## Screening crystals that contain gallium for a set band gap

Candidate by candidate, HSE06 calculations in VASP 6.6.1 test 14 crystals that contain gallium for a band gap within 0.1 eV of 3.6 eV. The structures come from an earlier relaxation with PBEsol. The mean atomic mass of every candidate is already known, as the table below lists.

```
candidate            mean atomic mass (u)
AlGaAsN (Pmm2)                       46.4
GaInP2 (P3m1)                        61.6
Ga3InSbAs2P (Pmm2)                   78.3
Al3Ga3Sb2As2P2 (Pm)                  62.1
GaInSeS (R3m)                        73.9
YGa2N3 (Cmc2_1)                      45.1
Sc2AlGaO6 (P-6m2)                    28.3
GaCuW2O8 (P2)                        52.4
Ga2InBiO6 (P-3m1)                    55.9
Al2GaSb2As (P3m1)                    73.7
Al3Ga4InAs8 (Pm)                     67.1
GaIr (CsCl type)                    131.0
GaAl3As4 (P3m1)                      56.3
GaBAs2 (R3m)                         57.6
```

Among crystals that contain gallium, a higher mean atomic mass mostly goes with a smaller band gap, according to earlier results. The search uses this to pick its next candidate.

The search starts with Sc2AlGaO6. Its band gap is 5.0 eV.

Since the value lies above the target, we choose GaCuW2O8 for its higher mean atomic mass, 52.4 u. Its result is 1.4 eV.

A straight line through the last two results puts the target at a mean atomic mass of about 37.7 u. Of the remaining candidates, YGa2N3 comes nearest with 45.1 u, and it gives 3.7 eV.

The result meets the target of 3.6 eV, so this crystal is the answer.